A substitution energy of 0.267 eV, within 0.060 eV, is the target for a search among 12 arsenic-doped crystals. Each candidate is calculated in turn with r2SCAN+D3(BJ) in the unnamed code. The change in volume per atom of each candidate is known from earlier calculations and is listed below.

| candidate | crystal structure | defect | change in volume (%) |
|---|---|---|---|
| Cu2ZnSnSe4 | I-4 | As-doped, cell of 40 atoms | −0.5 |
| ZrSnSe2S2 | P2/m | As-doped, cell of 24 atoms | −1.0 |
| BiSbTeSe2 | R3m | As-doped, cell of 35 atoms | −1.6 |
| NbWMo2S8 | Pm | As-doped, cell of 36 atoms | −0.2 |
| ZrHf2S6 | P-3m1 | As-doped, cell of 36 atoms | −0.3 |
| TaMoSe2S2 | P-6m2 | As-doped, cell of 24 atoms | 0.7 |
| Sn2TeSeS2 | Cm | As-doped, cell of 24 atoms | −0.4 |
| ZrHfTe2Se2 | P3m1 | As-doped, cell of 24 atoms | −1.1 |
| InSe | P6_3/mmc | As-doped, cell of 32 atoms | −0.4 |
| Mo4TeSe4S3 | Pm | As-doped, cell of 24 atoms | −1.0 |
| NbS2 | CdI2 type | As-doped, cell of 27 atoms | 0.2 |
| PtTe2 | CdI2 type | As-doped, cell of 27 atoms | −1.5 |

A trend is known from earlier results for arsenic-doped crystals: a larger change in volume per atom mostly goes with a higher substitution energy. It is applied here to guide the choice.

The first candidate is As-doped InSe, with a calculated substitution energy of 1.772 eV.

As the last value lies above the target, As-doped PtTe2, with a smaller change in volume per atom of −1.5 %, follows. It yields 0.232 eV.

This crystal is therefore the one sought, and the search ends after two runs.